## Identifying, among crystals that contain niobium, a crystal with a specified minimum direct gap

The aim here is to identify, among 9 crystals that contain niobium, a crystal whose minimum direct gap equals 0.92 eV within 0.10 eV. Candidates are calculated one after another with LDA in ABINIT 10.8.3.

The candidates, together with their formation energies from earlier calculations, are listed below.

```json
[
  {"candidate": "Na2TaNbO6", "structure": "R3", "formation energy (eV/atom)": -2.92},
  {"candidate": "NaNbSeS", "structure": "P-6m2", "formation energy (eV/atom)": -1.25},
  {"candidate": "Li2TaNbO6", "structure": "R3", "formation energy (eV/atom)": -2.99},
  {"candidate": "NbGaPt", "structure": "half-Heusler", "formation energy (eV/atom)": -0.62},
  {"candidate": "Sr2NbAlO6", "structure": "Fm-3m", "formation energy (eV/atom)": -3.43},
  {"candidate": "NbAlO4", "structure": "Cmmm", "formation energy (eV/atom)": -3.16},
  {"candidate": "KNbO3", "structure": "R3m", "formation energy (eV/atom)": -2.90},
  {"candidate": "K2TaNbO6", "structure": "R3m", "formation energy (eV/atom)": -2.99},
  {"candidate": "NbInPt", "structure": "half-Heusler", "formation energy (eV/atom)": -0.45}
]
```

Previous results for crystals that contain niobium indicate that the minimum direct gap is mostly smaller where the formation energy is higher. This relation informs the selection. The search begins with K2TaNbO6, whose minimum direct gap is calculated to be 1.86 eV. Being too high, this value points to a crystal with a higher formation energy. NaNbSeS, with -1.25 eV/atom, is calculated next and gives 0.91 eV. The calculation for NaNbSeS gives 0.91 eV, which meets the target after two runs.